## Selecting from crystals that contain bromine by Fermi velocity

Among 12 crystals that contain bromine, one with a Fermi velocity of 6.31 ×10⁵ m/s, within 0.20 ×10⁵ m/s, is sought. Candidates are calculated one at a time with PBE in VASP.

Earlier calculations give the mean nearest-neighbour distance of each candidate:

```
candidate,structure,mean nearest-neighbour distance (Å)
Al2PBr,R-3m,2.65
Ni2PBr,R3m,2.21
SbBrO2,P4/mmm,2.15
MgCuBiBr,P4/mmm,2.72
Hg2BiBr,R-3m,3.11
Cd2SbBr,R-3m,3.02
MgCuPBr,Pmm2,2.39
MgCuPBr,P4/mmm,2.59
Ni2BrN,P3m1,1.99
Au2BrCl,P4/mmm,2.99
ZrRuPBr,Pmm2,2.62
Zn2SbBr,R-3m,2.83
```

The choice is guided by earlier results for crystals that contain bromine: where the mean nearest-neighbour distance is larger, the Fermi velocity is mostly higher as well. The first candidate is MgCuPBr (Pmm2), with a Fermi velocity of 4.07 ×10⁵ m/s. Too low. Moving to a larger mean nearest-neighbour distance, the next candidate is Zn2SbBr (2.83 Å), which yields 7.76 ×10⁵ m/s. A linear estimate from the last two results points to a mean nearest-neighbour distance of about 2.66 Å. The nearest remaining candidate is Al2PBr, at 2.65 Å, which gives 6.41 ×10⁵ m/s. This is the crystal that was looked for, and the search ends.